Looking for the biaxial strain in the (001) plane that gives Zn2SiGeN4 (Pc) a strain normal to the plane of −0.9 % (within 0.1 %). Using PBEsol in VASP 6.6.1. We can compute at -2, -1, +1 and +2 % and at no other settings.

First calculation at −1 % gives 0.7 %. Value too high at this point. A crystal that is stretched in a plane usually gets thinner across it, so we try +1 % next. The run gives −0.7 %. Good direction. Not enough. Tried +2 %: −1.3 %. Target −0.9 % sits between +1 % and +2 %. No available setting in between. Neither result is within the tolerance. Closest: +1 %, −0.7 %. Straight-line estimate for the target: about +1.3 %.